The lattice parameter b of GeAs2Te2S2 (Imm2) depends on the pressure. We seek the setting that gives 5.58 Å, within 0.01 Å, using calculations with r2SCAN in VASP. The admissible settings for a run are 0, 1, 2, 3 and 4 GPa. No other values can be treated.

At 3 GPa, the initial run gives 5.61 Å.

As the value found so far is too high and pressure usually shortens the lattice parameters, the search continues with 4 GPa. The result at this setting is 5.58 Å. This agrees with the target within the tolerance, and the search concludes.